For WCl2O2 (Pmc2_1), the volume per atom is to reach 23.108 Å³, within 0.030 Å³. The strain along [100] under uniaxial stress needed for this is found with rev-vdW-DF2 calculations in Quantum ESPRESSO 7.5. Runs are available only at -3, -2, -1 and 0 %.

The first setting is 0 %. It gives 23.788 Å³. The next run uses -1 % and gives 23.561 Å³. This choice follows from the last result, which was too high, and from the fact that stretching a crystal usually gives it more volume. A straight line through the last two runs reaches the target at about -3.0 %. The nearest setting available is -3 %. It gives 23.125 Å³. This lies close enough to the target of 23.108 Å³. The search stops after three runs.